Among 10 crystals of space group R-3m, the workflow seeks one with a minimum direct gap within 0.10 eV of 1.06 eV, calculating the minimum direct gap with r2SCAN in VASP 6.6.1 for one candidate at a time. Crystal structures come from a prior relaxation with PBEsol. The mean atomic mass is available for all candidates beforehand:

| candidate | mean atomic mass (u) |
|---|---|
| LaCuO2 | 58.6 |
| MgO2 | 18.8 |
| YSc2In2N5 | 47.8 |
| Pb5SeS4 | 124.3 |
| MgGeN2 | 31.2 |
| LiAlO2 | 16.5 |
| AgBiSe2 | 118.7 |
| LiAgCl2 | 46.4 |
| LaSb5O12 | 52.2 |
| Sc6InN7 | 34.5 |

Among crystals of space group R-3m, earlier results show that a higher mean atomic mass mostly goes with a smaller minimum direct gap. This guides the choice of candidates. Run 1: Sc6InN7, giving 1.54 eV. To lower the result, LiAgCl2 is tried, with a higher mean atomic mass of 46.4 u. It gives 3.67 eV. The result for LiAgCl2 moved away from the target, against the rule of thumb, so mean atomic mass is not all that counts. The search continues. Since the value is too high, the next candidate is AgBiSe2, whose mean atomic mass is higher (118.7 u). Result: 1.09 eV. This crystal is the match, found after three runs.